Which of 11 crystals of space group I-4m2 has an elastic constant C11 of 196 GPa, within 10 GPa? I worked through them one at a time with SevenNet-0 calculations in SevenNet 0.13.0. For each candidate, the formation energy is known from earlier calculations and is shown below.

```
candidate   formation energy (eV/atom)
ScAl2N3                        -1.4492
LaGdP2O8                       -3.0456
NbAl2Ru                        -0.4785
HfNiPtSi2                      -0.7732
HfSi4Ge5                        0.1270
ZrHfSiGeO8                     -2.8672
TaInSi2O8                      -2.4907
In5Sb3P2                       -0.1154
HfVNiSi2                       -0.6207
TiNbAl2                        -0.3460
NiPtSi                         -0.6076
```

Among crystals of space group I-4m2, a higher formation energy has mostly gone with a lower elastic constant C11 in earlier results. I relied on that when picking candidates. The first run, on ZrHfSiGeO8, gives 356 GPa. This is too high, so a crystal with a higher formation energy is next: HfNiPtSi2, with -0.7732 eV/atom. It gives 195 GPa. This is the one, and the search ends here.